### Finding the biaxial strain in the (100) plane that gives Mg2ZnO3 (I4/mmm) a chosen strain normal to the plane

For Mg2ZnO3 (I4/mmm), I searched for the biaxial strain in the (100) plane that gives a strain normal to the plane of 0.578 % within 0.060 %, using calculations with PBEsol in VASP 6.6.1. Only -1, -0.5, +0.5 and +1 % could be used as settings in my runs.

For a starting point I chose +0.5 %. This gave −0.286 %. The value so far was too low. Since a crystal that is stretched in a plane usually gets thinner across it, I moved to −1 %, which gave 0.604 %. The result is within the tolerance, which ended the search after two runs. From an interpolation between the runs, 0.578 % itself would be reached at about −0.956 %.